We calculate the band gap of Zn2CdHgS4 (P3m1) with AM05 in Quantum ESPRESSO at several values of the biaxial strain in the (10-10) plane, and stop when it reaches 0.62 eV within 0.01 eV. All structures have already been relaxed with PBEsol, and we use them as they are. We restrict the search to -1, 0, +1 and +2 %, since the setup allows runs at these settings only.

The first run, at 0 %, gives 0.79 eV. Too high so far. To learn which way to go, we add a run at -1 %, which gives 0.81 eV. That step moves away from the target. We therefore try +1 %, on the other side, and get 0.71 eV. A linear estimate from the last two runs puts the target near +2.8 %. We run the nearest available setting, +2 %, and get 0.62 eV. This lies within the tolerance, and the search closes after four runs.